The aim is to identify the biaxial strain in the (11-20) plane for which the in-plane stress of In3BiO6 (R3) equals 3.263 GPa to within 0.400 GPa. This is addressed by calculations with MACE 0.3.16 at the MACE-MPA-0 level. The settings accessible to the calculations are restricted to -2, -1, +1 and +2 %.

The search is started at -2 %, which yields -3.798 GPa. It is known that more stretching needs more tensile stress. With the value so far too low, -1 % was therefore calculated next, giving -1.845 GPa. A linear estimate from the last two runs places the target at about +1.6 %. The calculation is therefore performed at +2 %, the closest available setting, and yields 3.347 GPa. The target value, 3.263 GPa, is thus reached within the tolerance, and the search was stopped.